The question is which of 10 crystals of space group P3m1 has a minimum optical phonon frequency of 26.9 cm⁻¹, within 3.0 cm⁻¹. The minimum optical phonon frequency is calculated for one candidate at a time with PBE in the unnamed code.

The mean atomic mass of each candidate is already known and is listed below.

```
candidate    mean atomic mass (u)
Si4GeC5                     24.50
Zn3CdSe2S2                  66.33
AlGaIn2Sb4                 101.67
WSi3C4                      39.52
InBP2                       46.89
TiAlRh                      59.25
Hg3SeS2                    124.14
Ca3SiSe                     45.46
MgZnTe2                     86.22
Mg4SiSn3As8                 67.55
```

The choice is guided by earlier results for crystals of space group P3m1. In these, crystals with a higher mean atomic mass mostly have a lower minimum optical phonon frequency.

WSi3C4 is calculated first and gives 97.5 cm⁻¹.

That is too high, so the next candidate should have a higher mean atomic mass: AlGaIn2Sb4, with 101.67 u. It gives 28.8 cm⁻¹.

That matches the target of 26.9 cm⁻¹, and the search stops after two runs.